### Matching a wanted density of states near the Fermi level within crystals that contain titanium

This section looks for a density of states near the Fermi level of 0.318 states/eV per atom, within 0.020 states/eV per atom, among 11 crystals that contain titanium. We compute the density of states near the Fermi level of each candidate separately, with PBE in VASP. For each candidate, the mean nearest-neighbour distance is known from earlier work. The table collects these results.

| candidate | mean nearest-neighbour distance (Å) |
|---|---|
| TiMo7 (P2/m) | 2.7233 |
| ZrTiNb2N4 (C2/m) | 2.1706 |
| LaTiBi2O6 (R3) | 2.1331 |
| TiNiGe (P4/nmm) | 2.5067 |
| HfTiTaN3 (Imm2) | 2.1775 |
| ZrTi2Mo2N5 (C2/m) | 2.0856 |
| TiWSnTe6 (Cm) | 2.7900 |
| TiNbC2 (R-3m) | 2.1981 |
| TiCuPbO4 (I4mm) | 2.0438 |
| Ti2V2PdSi3 (Pm) | 2.4729 |
| TiWCN (Pmm2) | 2.1616 |

Among crystals that contain titanium, earlier results link a larger mean nearest-neighbour distance to a higher density of states near the Fermi level in most cases. This guides the search.

For TiNiGe, the first candidate, the density of states near the Fermi level is 0.497 states/eV per atom. The value exceeds the target. A smaller mean nearest-neighbour distance is called for. TiNbC2 has 2.1981 Å and gives 0.320 states/eV per atom. This meets the target of 0.318 states/eV per atom, so the search ends here.